### Which strain along [001] under uniaxial stress puts the transverse strain of ScInCu2O4 (C2/m) where we want it

The question is at which strain along [001] under uniaxial stress the transverse strain of ScInCu2O4 (C2/m) reaches 0.401 %, within 0.040 %. I answered it with PBEsol calculations in VASP 6.6.1. Only the following settings are available for the runs: -1.5, -0.75, +0.75 and +1.5 %.

I started at −0.75 %, which gives 0.190 %. At this point the result is too low. The physics helps here: a crystal that is stretched in one direction usually shrinks across it. So −1.5 % is the sensible next step, and it returns 0.386 %. The result is within the tolerance around the target, which ends the search after two runs.